The change in volume per atom of LaLuMgO4 (I4mm) was calculated with MACE at the MACE-MPA-0 level for several values of the pressure, until a value of −6.52 % was reached within 0.30 %. No runs are possible at settings other than 3, 6, 9 and 12 GPa.

The search was started at 9 GPa, where −5.76 % was found.

The value was too high. To establish the direction of the change, a further run was carried out at 12 GPa, which gave −7.33 %.

Although the target of −6.52 % is bracketed by the results for the neighbouring settings 9 GPa and 12 GPa, both deviate from it by more than the tolerance. The best agreement is found for 9 GPa, with −5.76 %. By linear interpolation, the target would be reached at roughly 10.5 GPa.